For Si2GeC (Cm), we want the strain along [100] under uniaxial stress that gives a volume per atom of 14.839 Å³ within 0.010 Å³. Calculations with PBEsol in VASP 6.6.1 settle this. We can run the calculations at -2.4, -1.2, 0, +1.2 and +2.4 %, and at no other settings.

At 0 %, the first result is 15.008 Å³. The value so far is too high. Since stretching a crystal usually gives it more volume, the next run uses -1.2 %, which gives 14.926 Å³. From the last two runs, a linear estimate places the target at about -2.5 %. At -2.4 %, the nearest available setting, we obtain 14.842 Å³. That is within the tolerance, which ends the search after three runs.

Here is the full list of runs, kept in the order in which they were made.

| strain (%) | volume per atom (Å³) |
|---|---|
| 0 | 15.008 |
| -1.2 | 14.926 |
| -2.4 | 14.842 |